The density of BaAlGeH (P3m1) depends on the strain along [0001] under uniaxial stress. We look for the setting that gives 4.73 g/cm³, within 0.01 g/cm³. Each run uses PBEsol in VASP 6.6.1. Our data set gives results at -1.6, -0.8, 0, +0.8 and +1.6 % only.

We start at 0 %. The result is 4.79 g/cm³.

Physics points the way here: stretching a crystal usually lowers its density. With the value too high, we pick +0.8 %. The result is 4.76 g/cm³.

We draw a straight line through the last two results. It hits the target near +1.60 %. We run at +1.6 %, the closest setting, and get 4.73 g/cm³.

The result is within the tolerance, so no further run is needed.